A target minimum direct gap among crystals of three elements

The search asks which of 10 crystals of three elements has a minimum direct gap of 2.20 eV, within 0.09 eV. The minimum direct gap is calculated with LDA in CP2K, one candidate at a time. The calculations start from crystal structures that had previously been relaxed with PBE.

The following table lists the candidates together with their mean atomic masses, which were available beforehand.

```
candidate	structure	mean atomic mass (u)
Al3In2N5	R-3m	38
ZrTiO4	I-4m2	34
Pb2SeS	P4mm	131
Al4GaAs5	R3m	55
AlHO2	Pnma	15
AlGa7N8	Cm	39
ZrSiO4	I-4m2	31
Al2CS	R3m	25
MgZn3O4	I-42m	36
MgTiO3	I4/mcm	24
```

Since earlier results for crystals of three elements show that those with a higher mean atomic mass mostly have a smaller minimum direct gap, the mean atomic mass served as a guide in choosing the next candidate. For Pb2SeS, the first crystal tried, the result is 0.29 eV. To bring the value up, the search turns to Al4GaAs5, which has a lower mean atomic mass of 55 u. Its result is 0.98 eV. The value falls short, so Al2CS is calculated next, as its mean atomic mass of 25 u is lower. This gives 1.78 eV. The result is too low. A crystal with a lower mean atomic mass is chosen next, namely AlHO2, with 15 u, and the calculation gives 5.42 eV. From a straight line through the previous two points, the target should correspond to a mean atomic mass of about 24 u. The candidate nearest to this is MgTiO3, with 24 u, which gives 2.14 eV. This crystal is therefore the one the search was looking for, found after five runs.